**Tuning the elastic constant C13 of MgB2 (P6/mmm) by share of Mg replaced by Sc**

At which share of Mg replaced by Sc does the elastic constant C13 of MgB2 (P6/mmm) reach 42.17 GPa, within 2.00 GPa? Calculations with PBEsol in VASP answer this. Runs are possible only at 0, 25, 75 and 100 %.

At 0 %, the first run yields 33.65 GPa.

The first run sat at the edge of the available settings. Its value came out too low. All remaining candidates lie on one side, and 25 % is next. It yields 41.15 GPa.

The tolerance is met, so the search ends. It took two runs in total.